**Choosing the biaxial strain in the (0001) plane for a target minimum direct gap in BN (P-6m2)**

We want to know at what biaxial strain in the (0001) plane the minimum direct gap of BN (P-6m2) comes to 4.59 eV, give or take 0.02 eV. To find out, we run optB88-vdW in VASP 6.6.1. The settings we are able to run are -4.5, -3, -1.5 and 0 %, and no others.

At 0 %, our first calculation gives 4.47 eV. The first run, at the outermost setting, gave a value that is too low. With that, the search can only move in one direction. Next comes -3 %, with a result of 4.72 eV. Fitting a straight line to the last two points gives about -1.4 %. The closest setting we can use is -1.5 %, with a result of 4.59 eV. That falls within the tolerance, so the search is finished.